For WMo (CsCl type), the strain along [111] under uniaxial stress is varied until the volume per atom reaches 15.76 Å³, within 0.01 Å³. Each value comes from PBE in CP2K. The calculations can be run at -4.5, -3, -1.5 and 0 % and at no other settings.

We start at -1.5 % and obtain 15.86 Å³.

Stretching a crystal usually gives it more volume. With the value so far too high, the search continues at -3 %, which yields 15.77 Å³. This meets the target of 15.76 Å³ within tolerance, and the search ends after two runs in total.